The question is at which share of Mg replaced by Zn the mean nearest-neighbour distance of Mg2Si (antifluorite) reaches 2.642 Å, within 0.010 Å. I answered it with LDA calculations in SIESTA. Runs are possible only at 0, 25, 50, 87.5 and 100 %.

The first run, at 50 %, gives 2.595 Å. The value lies below the target. To learn which way to go, a second run was made at 87.5 %, giving 2.496 Å. A straight line through the last two runs reaches the target at about 32 %. The nearest available setting is 25 %, which gives 2.668 Å. There is no setting that meets 2.642 Å within the tolerance. The results for the neighbouring settings 25 % and 50 % lie on either side of it, and neither is close enough. 25 % is the closer one, at 2.668 Å. Joining the two results with a straight line gives about 34 % for the target.